Screening crystals that contain gold by volume per atom

Our search covers 10 crystals that contain gold. The target is a volume per atom of 25.169 Å³ with a tolerance of 0.700 Å³. Each step is one calculation with rVV10 in the unnamed code. Each candidate comes with a known mean atomic mass, as listed here.

```
candidate            mean atomic mass (u)
CdAuSb3 (I4mm)                      134.9
LiAuB2C2 (P-3m1)                     41.6
InAuS (Pma2)                        114.6
MnAu (CsCl type)                    126.0
AlAuCl4 (R-3m)                       61.0
LiInAu2B4C4 (P-3m1)                  50.6
Au5HBr4 (I4/mmm)                    130.5
AuBiNCl (R3m)                       113.9
CoAuH4O4 (P-1)                       32.4
Au2ReCl6 (R-3)                       88.1
```

In earlier results for crystals that contain gold, crystals with a higher mean atomic mass mostly show a larger volume per atom. The choice of candidate follows this trend.

1. We start the search with MnAu and obtain 16.846 Å³.
2. The result falls short of the target. So we look for a higher mean atomic mass and take CdAuSb3, with 134.9 u. Its result is 27.534 Å³.
3. Following the straight line through the last two results leads to a mean atomic mass near 132.9 u. The best match left is Au5HBr4, at 130.5 u. Its value is 27.463 Å³.

The search ends here without a match. Judging by the results so far and the rule that guided the search, the wanted crystal should have a mean atomic mass between 126.0 u and 130.5 u. None of the untried candidates falls in that range. The closest result came from Au5HBr4, at 27.463 Å³.